We searched 13 crystals that contain germanium for a density of 3.05 g/cm³ (within 0.30 g/cm³). The density of each candidate was computed in turn with SevenNet-0 in SevenNet 0.13.0.

For guidance we list the known mean atomic mass of each candidate:

| candidate | structure | mean atomic mass (u) |
|---|---|---|
| Ti3V3Si2Ge | P-6 | 47 |
| HfGeO3 | Amm2 | 60 |
| TaW3Si7Ge | Imm2 | 83 |
| Si10GeSn | Cm | 39 |
| ZrHfGe2O8 | Cm | 45 |
| Si3Ge3Sn2 | Pm | 67 |
| GeO2 | Pbcn | 35 |
| Si2GeSnO8 | P-4m2 | 31 |
| TaSiGe | I4mm | 94 |
| Ge2SnTe3 | P4/mmm | 108 |
| GeO2 | P6_322 | 35 |
| SiGe | Pmma | 50 |
| Si2GeSnO8 | Pm | 31 |

For crystals that contain germanium, earlier results indicate that the density is mostly higher where the mean atomic mass is higher. We rely on this when choosing candidates. The search starts with Ge2SnTe3, which gives 6.18 g/cm³. Since the value is too high, the next candidate should have a lower mean atomic mass. We chose Si3Ge3Sn2, with 67 u, and found 4.49 g/cm³. Being above the target, this calls for a candidate with a lower mean atomic mass. SiGe, at 50 u, gives 3.82 g/cm³. The result exceeds the target, which points to a lower mean atomic mass. We therefore take Si10GeSn (39 u) and obtain 3.03 g/cm³. This meets the target of 3.05 g/cm³ within the tolerance, so the search ends with this crystal.